Target: a strain normal to the plane of -2.36 % for GaNi2As (Pmc2_1), within 0.20 %. Variable: biaxial strain in the (001) plane. Method: PBEsol in GPAW 26.7.0. The set of possible settings is fixed. It consists of -2, -1, +1 and +2 %.

Start at -2 %. Result: 2.33 %. Because a crystal that is stretched in a plane usually gets thinner across it and the current value is too high, the next setting to try is +1 %. This yields -1.16 %. The last two runs define a straight line. It hits the target near +2.0 %. The run at +2 %, the nearest setting, gives -2.32 %. That meets the tolerance, and the search stops after three runs.

The table lists all runs described above, in the order they were made.

<table>
<tr><th>strain (%)</th><th>normal strain (%)</th></tr>
<tr><td>-2</td><td>2.33</td></tr>
<tr><td>1</td><td>-1.16</td></tr>
<tr><td>2</td><td>-2.32</td></tr>
</table>